## Selection by band gap among crystals that contain arsenic

This section searches 16 crystals that contain arsenic for one whose band gap is 4.252 eV, within 0.200 eV. Each candidate is calculated separately with mBJ in VASP. The crystal structures were relaxed beforehand with PBEsol, a different method from the one used for these values. The candidates and their known mean atomic mass are listed below.

| candidate | mean atomic mass (u) |
|---|---|
| AlBAs2 (P-4m2) | 46.91 |
| BAsO4 (I-4) | 24.95 |
| Ga3InAs4 (P-43m) | 77.96 |
| GaInAs2 (P3m1) | 83.60 |
| Ca6AsPN2 (Pmn2_1) | 37.44 |
| Sr4As2O (I4/mmm) | 73.76 |
| LiAsO3 (R-3c) | 25.97 |
| LaAsO4 (I4_1/a) | 46.30 |
| NaLiAs2Se4 (Cm) | 61.96 |
| GaIn2BAs4 (I-4) | 76.23 |
| AlAsO4 (I-4) | 27.65 |
| Li2NbAsO6 (R3) | 27.77 |
| Al3GaAs3P (Pm) | 50.80 |
| Li6AsPO8 (P23) | 17.22 |
| AlGa4InAs6 (Cm) | 72.52 |
| B4AsN3 (P-43m) | 20.02 |

Among crystals that contain arsenic, earlier calculations indicate that those with a higher mean atomic mass generally have a smaller band gap, and the selection was made on this basis.

AlAsO4 is calculated first and gives 6.964 eV. Since the result is too high, Al3GaAs3P is chosen next for its higher mean atomic mass of 50.80 u. Its calculated value is 1.951 eV. The straight line through the two latest results indicates a mean atomic mass of about 40.17 u. Among those left, Ca6AsPN2, at 37.44 u, is nearest. It yields 1.816 eV. For Ca6AsPN2, the value departs from the target against the expected trend. This shows that other factors besides the mean atomic mass play a part. The search continues. To raise the result, a candidate with a lower mean atomic mass is selected: Li2NbAsO6 (27.77 u), giving 4.181 eV. As the result lies within the tolerance, the search ended with this crystal.